Using r2SCAN in the unnamed code, we search for the thickness of a hydrogen-capped film with (11-20) faces at which Si2GeSn (R3m) has a band gap of 2.2 eV, to within 0.1 eV. Calculations are available only at 4.1, 6.1, 8.1 and 10.2 Å.

The calculation at 8.1 Å, the starting point, gives 1.3 eV. With the value too low and only one point available, the direction is unclear. A second run at 10.2 Å gives 1.2 eV. The last step moved in the wrong direction, so the next run is at 6.1 Å, on the other side. It gives 1.6 eV. The change went the right way but fell short. Continuing to 4.1 Å gives 2.2 eV. This result lies within the tolerance, which ends the search after four runs.